**Screening of crystals that contain molybdenum for a target formation energy**

Sought: a crystal, out of 11 crystals that contain molybdenum, whose formation energy is within 0.050 eV/atom of −0.385 eV/atom. Method: PBEsol. Program: VASP. One candidate per run. For all candidates the mean atomic mass is available in advance, as listed below.

```
candidate	mean atomic mass (u)
W2MoN3 (R32)	84.28
Ti2Nb2MoN5 (Cm)	44.75
WMoC (I4_1md)	97.27
PtMo2 (R32)	128.99
TiMo4N5 (R-3m)	50.17
MgMoN2 (P-6m2)	37.07
TiVMoN3 (P3m1)	39.46
W3Mo2 (I4/mmm)	148.68
NbMoSi4 (P4/mmm)	50.20
MgMoF6 (R-3)	29.28
W5MoN6 (Imm2)	91.60
```

For crystals that contain molybdenum, earlier results indicate that the formation energy is mostly higher when the mean atomic mass is higher. This is used to select candidates.

First, TiVMoN3 is calculated, giving −1.175 eV/atom. The value is below the target. The next candidate, W2MoN3, has a higher mean atomic mass (84.28 u) and gives −0.390 eV/atom. With a deviation from −0.385 eV/atom inside the tolerance, this crystal is the one sought.